## Finding the biaxial strain in the (001) plane at which MnCuO2 (P-1) reaches a wanted volume per atom

We look for the biaxial strain in the (001) plane at which MnCuO2 (P-1) has a volume per atom of 11.305 Å³ (to within 0.030 Å³), using PBEsol in VASP. Runs can be performed at -2, -1, 0, +1 and +2 %, but not at any intermediate setting.

Starting at 0 %, we obtain 11.165 Å³. So far the value is too low. We know that stretching a crystal usually gives it more volume, so the search continues with +1 % and obtains 11.323 Å³. This is within the tolerance, so the search ends here after two runs.